To identify a crystal with an ionisation energy of 8.24 eV (tolerance 0.20 eV) among 11 films that contain oxygen, candidates were calculated sequentially with r2SCAN in VASP. Values of mean nearest-neighbour distance for each candidate, from earlier calculations, are listed below.

| candidate | crystal structure | film | mean nearest-neighbour distance (Å) |
|---|---|---|---|
| GeO2(001) | P4_12_12 | 9.0 Å | 1.718 |
| GaAgO2(11-20) | R-3m | 7.5 Å | 1.953 |
| Al2O3(100) | C2/m | 22.9 Å | 1.783 |
| BaO2(110) | I4/mmm | 16.0 Å | 1.889 |
| SnSiO4(010) | Cmmm | 12.9 Å | 1.844 |
| ScOF(010) | P2_1/c | 7.7 Å | 2.006 |
| ScTaO4(010) | P-1 | 5.1 Å | 1.938 |
| ZnSiO3(11-20) | R3m | 7.8 Å | 1.740 |
| TiSiO4(100) | C2/m | 4.4 Å | 1.785 |
| MoO2(111) | – | 8 Å, O at the surface | 2.110 |
| CsAuO(100) | Cmcm | 8.7 Å | 2.336 |

Earlier results show that ionisation energies of films that contain oxygen mostly fall as their mean nearest-neighbour distances rise. The choice of candidates follows this.

TiSiO4(100) is calculated first and gives 6.22 eV. The result falls short of the target. The next candidate has a smaller mean nearest-neighbour distance: GeO2(001) (1.718 Å), which gives 8.34 eV. The crystal therefore matches the target, and no further candidates are needed.